At which pressure does the lattice parameter c of NaAgB2Se4 (I422) come to 5.522 Å, within a tolerance of 0.007 Å? Calculations with PET-OMAD-S, carried out in UPET, are used to answer this. Runs were possible at 0, 2, 4 and 8 GPa only, and the discussion below is confined to these settings.

A first run is made at 0 GPa, yielding 5.568 Å.

At 2 GPa, the calculation gives 5.526 Å. This setting was selected because the preceding value was too high and because pressure usually shortens the lattice parameters. As this value is within the tolerance of the target, the search is concluded, having required two runs in total.